### The strain along [010] under uniaxial stress at which NbWMo2S8 (Cm) reaches a given uniaxial stress

The task is to find the strain along [010] under uniaxial stress at which NbWMo2S8 (Cm) has a uniaxial stress of −1.714 GPa, within 0.400 GPa. The runs use GFN1-xTB in tblite. Only the following settings are available: -2.4, -1.2, +1.2 and +2.4 %.

First run: −2.4 %, giving −3.906 GPa.

Because more stretching needs more tensile stress and the current value is too low, the next setting to try is −1.2 %. This yields −1.856 GPa. That meets the tolerance, and the search stops after two runs.